Search for the biaxial strain in the (0001) plane that gives SiGe (P3m1) a target mean nearest-neighbour distance

Sought: the biaxial strain in the (0001) plane at which the mean nearest-neighbour distance of SiGe (P3m1) reaches 2.4066 Å, within 0.0009 Å. This is answered by calculations with Tersoff in LAMMPS 22 Jul 2025. No settings other than 0, +1.2, +2.4 and +3.6 % are available for runs.

The search begins at 0 %, which gives 2.3926 Å. The value so far is too low. Since stretching a crystal usually moves its atoms apart, +1.2 % was run next. It gave 2.4016 Å. The last two runs, joined by a straight line, point to about +1.9 %. At +2.4 %, the nearest available, 2.4071 Å is obtained. The target of 2.4066 Å is met within the tolerance. The search is complete after three runs.